# Na4ZnFe3As4 (Pmm2): setting the volume per atom through the choice of strain along [100] under uniaxial stress

The aim was a volume per atom of 18.938 Å³ for Na4ZnFe3As4 (Pmm2), to within 0.006 Å³, by adjusting the strain along [100] under uniaxial stress. The calculations used PET-OMat-S in UPET 0.3.1. Calculations can only be run at the following settings: -0.5, 0, +0.5 and +1 %.

At +1 %, the calculation gives 18.976 Å³. At this point the result is too high. It is known that stretching a crystal usually gives it more volume, so the search moves to +0.5 %. This gives 18.936 Å³. That is close enough to the target of 18.938 Å³, and the search concludes after two runs.